Finding the thickness of a film with (11-20) faces that gives ScAlInN3 (P3m1) a desired band gap

At which thickness of a film with (11-20) faces does the band gap of ScAlInN3 (P3m1) come to 0.347 eV, within a tolerance of 0.005 eV? To answer this, a series of PBEsol calculations was run in GPAW 26.7.0. Calculations are available only at 4.7, 6.2, 7.8 and 9.4 Å, so the answer can be given only in terms of these settings.

The search begins at 6.2 Å, where the calculation yields 0.336 eV. This is too low, and a single run does not show in which direction the setting should move, so a second run is made at 4.7 Å, giving 0.000 eV.

Since the step went in the wrong direction, a run on the opposite side, at 7.8 Å, follows. It gives 0.349 eV. This lies within the tolerance of the target, and the search therefore ends here.